I looked for one of 11 crystals of space group P-6m2 that contain beryllium with a volume per atom of 11.459 Å³ within 0.600 Å³, calculating the candidates one by one with PBEsol in VASP. The mean atomic mass of every candidate is already known and is listed below.

| candidate | mean atomic mass (u) |
|---|---|
| K2Be2AsP | 33.7 |
| MgBe7 | 10.9 |
| ZnBeS2 | 34.6 |
| HfBe7 | 30.2 |
| La2Be3P4 | 47.6 |
| La2Be3As4 | 67.2 |
| La2Be3Sb4 | 88.0 |
| K2Be2BiAs | 63.4 |
| K2Be2SbAs | 48.8 |
| Be4CuAs3 | 40.5 |
| TaVBe2Ga2 | 64.9 |

Within crystals of space group P-6m2 that contain beryllium, earlier results point to a larger volume per atom for those with a higher mean atomic mass in most cases, so I used that as a guide.

The search began with La2Be3As4, giving 23.625 Å³. That is too high, so the next candidate had a lower mean atomic mass: K2Be2AsP, at 33.7 u. It gave 21.337 Å³. Too high, so I moved to a crystal with a lower mean atomic mass, namely MgBe7 (10.9 u), which gave 9.572 Å³. The value falls short, which calls for a higher mean atomic mass. HfBe7, with 30.2 u, gave 10.518 Å³. I've come to the end of the search without finding a match. Going by the results so far and the rule we've been searching by, the crystal we want should have a mean atomic mass between 30.2 u and 33.7 u, but none of the candidates I haven't yet tried falls in that range. Over four runs in all, the nearest I got was HfBe7, at 10.518 Å³.